In this exercise we ask at which pressure the Fermi velocity of AgW3 (Cmmm) reaches 5.384 ×10⁵ m/s, within 0.007 ×10⁵ m/s. We answer the question with revPBE calculations in GPAW 26.7.0. Before these calculations, all structures were relaxed with a different method, PBEsol. Keep in mind that runs are available only at 0, 1.5, 3 and 4.5 GPa, so the answer has to be one of these values.

At 4.5 GPa, where we start, the calculation gives 5.525 ×10⁵ m/s.

Since the first run already sat at an end of the range and came out too high, the search can only move the other way. 1.5 GPa gives 5.430 ×10⁵ m/s.

A linear estimate from the last two runs puts the target at roughly 0.0 GPa. The nearest setting available is 0 GPa, which gives 5.383 ×10⁵ m/s.

This lies within the tolerance of the target, so the search ends here.